Here we want to know what biaxial strain in the (010) plane brings the mean nearest-neighbour distance of Ni4CuAg7Sn4 (Pm) to 2.6975 Å, within a tolerance of 0.0009 Å. Each step is a calculation with PBE using VASP. For this question, the allowed settings are -2, -1, 0, +1 and +2 %. A run at any other setting is not possible.

To begin, a run at 0 % yields 2.6904 Å. So far the value is too low. Since stretching a crystal usually moves its atoms apart, the next setting should lie on the side this points to, so we try +1 %. It gives 2.6948 Å. Using a straight line through the two latest results, the estimate is about +1.6 %. The closest setting we can use is +2 %, and it yields 2.6970 Å. That is within the tolerance of the target, so the search is finished.